# Matching a set electron affinity within a group of films with (11-20) faces

There are 13 films with (11-20) faces to choose from. We look for one with an electron affinity of 3.6 eV, within 0.1 eV. The electron affinity is calculated with HSE06@PBE in GPAW, one candidate at a time. The atomic positions and cells had already been relaxed with PBEsol. The band gap of each candidate was calculated earlier. The next table gives these values.

| candidate | crystal structure | film | band gap (eV) |
|---|---|---|---|
| Al2CS(11-20) | P3m1 | 6.9 Å | 2.431 |
| SrClF(11-20) | P6_3/mmc | 4.1 Å | 7.202 |
| Zn4TeSe2S(11-20) | P3m1 | 4.0 Å | 3.800 |
| MgZnO2(11-20) | P3m1 | 4.9 Å | 3.981 |
| Mg3P2(11-20) | P-3m1 | 8.3 Å | 1.618 |
| Ga2InP3(11-20) | P3m1 | 7.9 Å | 1.936 |
| GaAlSb2(11-20) | P3m1 | 6.5 Å | 0.907 |
| GaAlP2(11-20) | R3m | 5.8 Å | 1.111 |
| AlInSe3(11-20) | R3c | 6.6 Å | 1.543 |
| SrCdF4(11-20) | R-3m | 7.9 Å | 6.131 |
| SiGe2(11-20) | P3m1 | 7.9 Å, H-capped | 1.835 |
| NaLiCl2(11-20) | R-3m | 9.4 Å | 5.919 |
| InF3(11-20) | R-3c | 13.5 Å | 5.154 |

For films with (11-20) faces, earlier results link two properties. A larger band gap mostly comes with a smaller electron affinity. We pick candidates with this in mind.

We begin with NaLiCl2(11-20), which gives 1.5 eV. The last result is too low. We therefore try Ga2InP3(11-20), whose band gap of 1.936 eV is smaller. This gives 3.8 eV. Draw a straight line through the last two points. It meets the target at a band gap of about 2.282 eV. We take Al2CS(11-20), with 2.431 eV, which gives 3.0 eV. The search ends here without a match. Based on the results so far and the rule that guided the search, the wanted crystal should have a band gap between 1.936 eV and 2.431 eV. None of the untried candidates has a band gap in that range. The closest result was that of Ga2InP3(11-20), with 3.8 eV. The search took three runs in total.